**Finding the biaxial strain in the (0001) plane that gives GaSe (R3m) the wanted volume per atom**

At which biaxial strain in the (0001) plane does GaSe (R3m) have a volume per atom of 25.8 Å³? We accept a deviation of 0.1 Å³. The calculations use PBE+D3 in GPAW. You can run the calculation at -2, -1, 0, +1 and +2 %, but at no other setting.

We start at 0 %. The result is 25.2 Å³.

So far the result is too low. We use a known fact here: stretching a crystal usually gives it more volume. This points to +1 %, which gives 25.5 Å³.

We draw a straight line through the last two results. It meets the target at about +2.0 %. We run at +2 %, the closest setting we have, and get 25.8 Å³.

The result is within the tolerance. The search is done.